### Screening crystals of space group P-3m1 by density

In this exercise, the density of 13 crystals of space group P-3m1 is calculated one at a time with PBEsol in Quantum ESPRESSO until one comes within 0.4 g/cm³ of 12.8 g/cm³. Known in advance is the mean atomic mass of each candidate, as listed here:

| candidate | mean atomic mass (u) |
|---|---|
| HfTaC2 | 96 |
| GeSn | 96 |
| La2ScGa9 | 79 |
| AlCo2Si2 | 40 |
| Li2InRhO4 | 37 |
| ScIn2N3 | 53 |
| Ta4CN3 | 97 |
| CaMg2Bi2 | 101 |
| MgAl2C2 | 20 |
| ZrMo3N4 | 54 |
| LiAuSi2B2 | 47 |
| Pd2Pt | 136 |
| W2MoO9 | 51 |

For crystals of space group P-3m1, the mean atomic mass and the density mostly rise together in earlier results, with a higher mean atomic mass going with a higher density. The choice below follows this. As a first candidate, Ta4CN3 gives 15.0 g/cm³. The result is too high, so the search moves to a lower mean atomic mass. For La2ScGa9, with 79 u, the value is 6.7 g/cm³. That is too low, so the next candidate should have a higher mean atomic mass: HfTaC2, with 96 u. It gives 13.1 g/cm³. That is within the tolerance, so this crystal is the answer, found after three runs.